Calculations with PET-MAD-S 1.6 in UPET 0.3.1 were used to locate the biaxial strain in the (010) plane at which the strain normal to the plane of Ni2Cu3AgSn2 (Amm2) came to -3.22 %, within 0.40 %. Only the settings -3, -1.5, +1.5 and +3 % were available for the calculations.

The search began at -1.5 %, which gave 2.29 %. Because a crystal that is stretched in a plane usually gets thinner across it and the last result was too high, the search proceeded to +1.5 %. This run gave -1.79 %. Drawing a straight line through the last two points gave an estimate of about +2.6 %. The nearest available setting was +3 %, which gave -3.20 %. The result was accordingly accepted as matching the target of -3.22 %, and the search was stopped.